Task: find the biaxial strain in the (110) plane at which the minimum direct gap of ZrSnSe4 (I-4) reaches 1.018 eV, within 0.020 eV. Calculations use r2SCAN in VASP 6.6.1. The crystal structures were relaxed with PBEsol beforehand. Calculations are restricted to the settings 0, +1.5, +3 and +4.5 %.

The first run, at 0 %, gives 1.390 eV. With +1.5 %, the next run gives 1.258 eV. This follows from the first run, which used the outermost setting and returned a value that was too high, so only one side of the range was left to search.

A straight line through the two latest points meets the target near +4.2 %, so +4.5 % is chosen. Result: 1.023 eV. This agrees with the target within tolerance, which ends the search.